To find the share of O replaced by Se for which the mean nearest-neighbour distance of MgO (rock salt) is 2.63 Å (within 0.03 Å), I ran a series of PBEsol+D3 calculations in SIESTA. Only 0, 25, 75 and 100 % can be used as settings.

The first run, at 25 %, gives 2.32 Å. Because the result is too low and a single point gives no direction, the next run was at 0 %. It yields 2.11 Å. A linear estimate from the last two points gives about 62 %, so I chose the nearest available setting, 75 %. This yields 2.62 Å. This is within the tolerance of the target, so I stopped the search here.